Finding the biaxial strain in the (001) plane that gives Ga5InN6 (Cm) a chosen density

The density of Ga5InN6 (Cm) depends on the biaxial strain in the (001) plane. We look for the biaxial strain in the (001) plane that gives 6.414 g/cm³, within 0.007 g/cm³. For this we run LDA calculations in CP2K. Only a fixed set of settings is available. These are -1.5, -1, -0.5 and 0 %.

At 0 %, the first run gives 6.395 g/cm³. So far the result is too low. Since stretching a crystal usually lowers its density, we move to -0.5 %. The result is 6.429 g/cm³. The settings -0.5 % and 0 % are neighbours. The target of 6.414 g/cm³ lies between their results. Neither result is within the tolerance. The closer one is -0.5 %, with 6.429 g/cm³. A straight line between the two results reaches 6.414 g/cm³ at about -0.28 %.